Out of 9 films with (11-20) faces, we want the one with an ionisation energy of 4.837 eV, within 0.030 eV. Candidates are calculated in turn with PBE+D3(BJ), using VASP. Before these calculations, the structures had been relaxed with r2SCAN. Here is the band gap of each candidate, as found in earlier calculations.

| candidate | crystal structure | film | band gap (eV) |
|---|---|---|---|
| Cd2PI(11-20) | P3m1 | 8.7 Å | 1.35 |
| GaInAs2(11-20) | R3m | 12.5 Å | 0.73 |
| Ga2BAs3(11-20) | P3m1 | 7.7 Å | 0.77 |
| MgZnSe2(11-20) | P3m1 | 10.4 Å | 2.30 |
| Al5SbAs3P(11-20) | R3m | 4.0 Å | 1.94 |
| Hg3TeS2(11-20) | P3m1 | 8.8 Å | 0.76 |
| AlInSbP(11-20) | R3m | 10.8 Å | 0.85 |
| AlGaInAs3(11-20) | P3m1 | 4.1 Å | 1.76 |
| InN(11-20) | wurtzite | 7.1 Å | 0.51 |

We can use what is known for films with (11-20) faces. In earlier results, those with a larger band gap mostly had a higher ionisation energy, so that is how we pick. Starting with Al5SbAs3P(11-20), we get 5.612 eV. Above the target, so a smaller band gap is next: GaInAs2(11-20) with 0.73 eV. Result: 4.856 eV. So this crystal is the one we were looking for.